## Search for the biaxial strain in the (001) plane at which CdHg3Te2Se2 (Pm) reaches a set mean nearest-neighbour distance

I want to find the biaxial strain in the (001) plane at which CdHg3Te2Se2 (Pm) has a mean nearest-neighbour distance of 2.6570 Å, within 0.0010 Å. For this, I run Stillinger-Weber calculations in LAMMPS 22 Jul 2025. The protocol allows runs at -3.6, -2.4, -1.2 and 0 % and at no other settings.

I begin with a run at 0 % and obtain 2.6745 Å.

The result so far is too high. Since stretching a crystal usually moves its atoms apart, I move to -2.4 %, which gives 2.6576 Å.

This is within the tolerance, so I stop here.